# Finding the pressure that gives BiFeO3 (R3c) a set density

At which pressure would the density of BiFeO3 (R3c) come to 8.36 g/cm³, within 0.03 g/cm³? We answered this with r2SCAN runs in the unnamed code. The available runs covered 0, 2.5, 5, 7.5 and 10 GPa and no other settings.

The search began at 7.5 GPa, with a result of 8.84 g/cm³.
5 GPa came next and gave 8.69 g/cm³. It was chosen because the value had been too high and pressure raises the density.
Following a straight line through the previous two runs to about -0.5 GPa, we ran at the nearest setting, 0 GPa, and obtained 8.34 g/cm³.
This met the target of 8.36 g/cm³ within the tolerance after three runs in total.